Goal: find, among 9 crystals that contain tin, a crystal with a formation energy of -2.88 eV/atom, within 0.10 eV/atom. We run MACE-MPA-0 in MACE 0.3.16 on one candidate at a time. Earlier calculations give us the volume per atom for each candidate, listed here:

```
candidate     structure  volume per atom (Å³)
Ca2TiSnO6        P4/mmm                 12.61
KNaLa2Sn4O12     I4/mmm                 13.70
CaLaSn2O6           R32                 13.92
Mn6GeSnC2        P4/mmm                 11.94
AlAgSn             I4mm                 20.79
Pd5Sn               R32                 16.21
LiCuSn         P6_3/mmc                 17.19
La2ZnSnO6        P4/mmm                 13.24
BaSr2Ti2SnO9       P3m1                 13.00
```

For crystals that contain tin, a larger volume per atom has mostly gone with a higher formation energy in earlier results, so that's a useful guide here. Starting with CaLaSn2O6, the result is -2.42 eV/atom. The value being too high, the search turns to BaSr2Ti2SnO9, which has a smaller volume per atom (13.00 Å³). Its calculated value is -2.95 eV/atom. That's within the tolerance of the target, so we have found our crystal.